Which of 12 crystals of space group P2_1/m has a shear modulus of 25.5 GPa, within 3.0 GPa? To answer this, the shear modulus was calculated one candidate at a time using PBEsol in the unnamed plane-wave code.

From earlier calculations, the mean nearest-neighbour distance is available for every candidate, as shown in the following table.

| candidate | mean nearest-neighbour distance (Å) |
|---|---|
| Ba2ZnAsN | 2.3367 |
| Si2GeN4 | 1.7484 |
| Ge2SnN4 | 1.8660 |
| Sr2ZnBiP | 2.6205 |
| Mg2CdO3 | 2.1322 |
| ZrInAgTe3 | 2.8869 |
| Mg2ZnO3 | 2.1040 |
| BaSeO3 | 1.9183 |
| ZrHfSe4 | 2.6782 |
| SiSn2N4 | 1.8607 |
| CsAg2ICl2 | 2.7659 |
| In3BiS6 | 2.5525 |

Previous results for crystals of space group P2_1/m reveal a tendency for a larger mean nearest-neighbour distance to accompany a lower shear modulus, and the candidates were chosen with this in mind. I started with Ge2SnN4, and its shear modulus comes out as 54.5 GPa. Because the last result is too high, Mg2CdO3 was taken next, as its mean nearest-neighbour distance of 2.1322 Å is larger, and the calculation gives 82.9 GPa. This does not fit the rule of thumb, since the result for Mg2CdO3 is further from the target, which means that more than the mean nearest-neighbour distance is involved, and the search continues. Because the last result is too high, CsAg2ICl2 was taken next, as its mean nearest-neighbour distance of 2.7659 Å is larger, and the calculation gives 4.0 GPa. According to a straight line through the last two results, a mean nearest-neighbour distance of about 2.5932 Å should meet the target. The closest of the remaining crystals is Sr2ZnBiP, with 2.6205 Å, which gives 19.4 GPa. The last two results give a straight line that reaches the target at a mean nearest-neighbour distance of roughly 2.5629 Å, and In3BiS6, whose mean nearest-neighbour distance of 2.5525 Å is nearest among those left, gives 19.0 GPa. The value for In3BiS6 moved away from the target instead of toward it, so the mean nearest-neighbour distance is not the whole story, and further candidates were tried. Since the result is too low, I chose a crystal with a smaller mean nearest-neighbour distance next, namely Ba2ZnAsN (2.3367 Å), and it gives 24.2 GPa. This meets the target of 25.5 GPa within the tolerance, so the search ends with this crystal after six runs.